Question: at which biaxial strain in the (110) plane does the strain normal to the plane of NaTaSO2 (P4/mmm) come to 0.67 %, within 0.10 %? I answer it with LDA calculations in VASP. My choice is limited to -2, -1, +1 and +2 %.

I begin with +2 % and get -1.30 %.

So far the result is too low. I know that a crystal that is stretched in a plane usually gets thinner across it. That points to +1 %, and there I got -0.66 %.

The last two points, joined by a straight line, put the target near -1.1 %. Closest available: -1 %. It gives 0.68 %.

This is close enough to 0.67 %. The search ends after three runs.